The aim is to find the pressure at which Zr2SN2 (P-3m1) has a volume per atom of 13.86 Å³, to within 0.03 Å³. The runs use PET-OMAD-S in UPET. Keep in mind that runs are restricted to 0, 2, 4 and 8 GPa.

The search begins at 0 GPa, with a result of 14.20 Å³.

We are too high at the moment. Since pressure lowers the volume per atom, 4 GPa is the sensible next step. It comes out at 13.87 Å³.

This meets the target, and we stop.